The aim of this experiment is to find the share of Hf replaced by In at which HfN (rock salt) has a volume per atom of 12.773 Å³, with a tolerance of 0.060 Å³. The runs use r2SCAN+SOC in the unnamed plane-wave code. The possible settings for a run are limited to 0, 25, 50 and 75 %, so the answer has to be found among these values.

A first calculation at 0 % returns 11.567 Å³. The starting setting was the most extreme one available, and the value it produced was too low. It follows that the answer must lie among the settings on one side only. The next step therefore takes 50 %, with the result 12.411 Å³. A straight line through the last two runs reaches the target at about 71 %. The nearest available setting is 75 %, which gives 12.756 Å³. The deviation from the target is now within the tolerance. The search therefore ends after three runs.